### Strain along [001] under uniaxial stress required for a target density in SnP (rock salt)

Calculations with PBEsol in VASP were used to find the strain along [001] under uniaxial stress at which the density of SnP (rock salt) came to 5.934 g/cm³, to within 0.009 g/cm³. Runs were available for 0, +1.5, +3 and +4.5 %, and only for these.

At +3 %, the starting point, the result was 5.810 g/cm³. The result up to this point was too low, and stretching a crystal usually lowers its density. The search accordingly moved to +1.5 %, where the value was 5.873 g/cm³. The straight line through the last two points crossed the target at about 0.0 %. At 0 %, the nearest setting, the result was 5.928 g/cm³. This lay close enough to 5.934 g/cm³, and the search was ended after three runs.

All runs are collected in the table below, in the sequence in which they were performed.

```
strain (%)  density (g/cm³)
3                     5.810
1.5                   5.873
0                     5.928
```